To find the biaxial strain in the (100) plane at which NiPdSi2 (Pmc2_1) attains a mean nearest-neighbour distance of 2.3303 Å, within 0.0009 Å, we performed a series of PET-OMat-S calculations with UPET. Since runs are possible only at -3, -2, -1 and 0 %, the answer is restricted to these values.

The first calculation, at -1 %, gives 2.3414 Å.

It is known that stretching a crystal usually moves its atoms apart. As the current result was too high, this pointed to -3 % as the next setting, and the run there gave 2.3307 Å. This value lies within the tolerance, so the search was complete after two runs.